For Ge5Sn (Imm2), we look for the biaxial strain in the (100) plane that brings the volume per atom to 25.905 Å³, allowing a tolerance of 0.040 Å³. Each run is a MACE-MPA-0 calculation in MACE 0.3.16. For this question, results are available only for 0, +0.8, +1.6 and +2.4 %.

At 0 %, the first calculation yields 25.105 Å³.
We know that stretching a crystal usually gives it more volume. With the current value too low, this points to +0.8 % as the next setting, and the run there gives 25.360 Å³.
A straight line through the last two runs reaches the target at about +2.51 %. The nearest setting available is +2.4 %, which gives 25.895 Å³.
With this, the target of 25.905 Å³ is met within the tolerance, and we stop.